The question here is at which strain along [0001] under uniaxial stress the band gap of MoSe2 (R3m) comes within 0.01 eV of 0.98 eV. I answered it with LDA calculations in GPAW. For the structures I relied on a prior relaxation with HSE06+D3. Only the settings -2, -1, 0, +1 and +2 % are open to calculation here.

I started at 0 %, which gives 0.88 eV. That is too low, and one run does not show which way to go, so I made a second run at −1 %. It gives 0.83 eV. A straight line through the last two runs reaches the target at about +2.0 %. The nearest setting available is +2 %, which gives 0.98 eV. With this result the search is finished, after three runs in total.